To find which of 13 crystals that contain nickel came to a density of 4.6 g/cm³, within 0.2 g/cm³, candidates were calculated singly in the unnamed code with PBEsol. The mean atomic mass was already known for each candidate and is listed below.

```
candidate	structure	mean atomic mass (u)
NiSe2	Pnnm	72.21
FeNi2C	Cc	46.31
Al2Ni	P-3m1	37.55
Ni3Pd	Cu3Au type	70.62
Ta8Ni3Pt	I4_122	151.56
Mn3Co2NiGe6	Cmmm	64.76
Ni2AsP	C2/m	55.82
AlNiCu2	F-43m	53.19
Nb2Ni	I4/mcm	81.50
Al4Ni3Ag	P4/mmm	48.98
CoNi4Si10	Immm	38.30
AlNi2Mo	Heusler	60.08
Ni5Pd3Si2Ge6	Pm	69.04
```

The choice of candidates followed earlier results for crystals that contain nickel, in which a higher mean atomic mass mostly came with a higher density.

Ni3Pd was calculated first. Its density was 10.2 g/cm³.

The result was too high, so a crystal with a lower mean atomic mass was taken next: Al2Ni, whose mean atomic mass is 37.55 u. It gave 4.6 g/cm³.

This was the crystal sought, and the search ended after two runs.